A survey of crystals with the Heusler structure in pursuit of a target elastic constant C11

Here, 11 crystals with the Heusler structure are candidates for an elastic constant C11 of 60.13 GPa, with a tolerance of 7.00 GPa. Their elastic constants C11 are calculated singly with MACE-MPA-0, run in MACE, until one fits.

For each candidate, the mean nearest-neighbour distance is already known from previous calculations:

```
candidate  mean nearest-neighbour distance (Å)
ZrCdCu2                                  2.782
GaCo2Re                                  2.532
NbWMo2                                   2.772
CuAu2Sn                                  2.871
CrGaCo2                                  2.479
Au2PdSn                                  2.891
TbGaCd2                                  3.093
NbNiMo2                                  2.694
FeNi2Ir                                  2.530
FePd2Pt                                  2.702
AlCu2Ag                                  2.637
```

The choice of candidates is guided by a trend seen in earlier results for crystals with the Heusler structure, in which a larger mean nearest-neighbour distance is mostly accompanied by a lower elastic constant C11. The first calculation, for NbNiMo2, yields 241.91 GPa. The result exceeds the target, and the search turns to a larger mean nearest-neighbour distance. The choice is TbGaCd2, at 3.093 Å, which yields 40.68 GPa. Too low, then. Moving to a smaller mean nearest-neighbour distance leads to Au2PdSn (2.891 Å), for which the calculation returns 91.32 GPa. No crystal emerged from this search. According to the results and the rule that steered it, the crystal in question ought to have a mean nearest-neighbour distance of between 2.891 Å and 3.093 Å, but none of the candidates still untried lies there. The nearest value, 40.68 GPa, belonged to TbGaCd2.